Among 11 crystals of space group R-3m, the aim is to find one with a density of 5.94 g/cm³, within 0.30 g/cm³, calculating one candidate at a time with PBEsol in VASP 6.6.1. Listed below is the mean atomic mass of each candidate, which is already known.

```
candidate,mean atomic mass (u)
Na6AlGaF12,23
Ni3Pb2,118
NaTlO2,65
Zr4WC5,61
CuPdO2,50
BaAlAg2,95
MoB3,32
Cs4NiAs2Cl12,61
ZrSi5N8,25
Lu2BiAs,158
Ce2AsP,97
```

Earlier results for crystals of space group R-3m show that those with a higher mean atomic mass mostly have a higher density. This guides the choice among the candidates.

For ZrSi5N8, the first candidate, the density comes out as 4.42 g/cm³.

Since the value is too low, a crystal with a higher mean atomic mass is chosen next. This is CuPdO2, with 50 u, and it gives 7.67 g/cm³.

From a straight line through the last two points, a mean atomic mass of about 37 u should meet the target. The nearest candidate left is MoB3, at 32 u, giving 5.89 g/cm³.

The tolerance is satisfied, which identifies this crystal as the one the search was looking for.